The question is which of 9 crystals that contain silver reaches a longitudinal speed of sound of 4.397 km/s to within 0.100 km/s. Candidates are calculated one after another with PBEsol in the unnamed code. Earlier calculations give the following values of volume per atom for the candidates.

```
candidate	structure	volume per atom (Å³)
Al3CoAg	P3m1	15.1
CdAg2GeTe4	I-42m	31.2
Ca2AlAgS4	I-42m	25.2
AgAu3	Cu3Au type	16.9
TiAl2Ag	P-6m2	16.1
Th2Ag	I4/mcm	26.8
GaInAg2Te4	I-4	31.4
Al3AgAs2Se2	P-4m2	23.5
CuAgSn	half-Heusler	18.7
```

Among crystals that contain silver, earlier calculations indicate that a larger volume per atom usually goes with a lower longitudinal speed of sound, and the search is guided accordingly. Candidate 1: TiAl2Ag. Result: 6.094 km/s. This is too high, so a crystal with a larger volume per atom is taken next: Ca2AlAgS4, with 25.2 Å³. It gives 4.557 km/s. Estimate (straight line through the last two results): volume per atom about 26.1 Å³. Nearest remaining: Th2Ag (26.8 Å³). Result: 3.207 km/s. After three runs, the search was stopped. The selection rule, applied to the data collected, places the required volume per atom between 25.2 Å³ and 26.8 Å³. No untried candidate lies within these bounds. Nearest result: Ca2AlAgS4, with 4.557 km/s.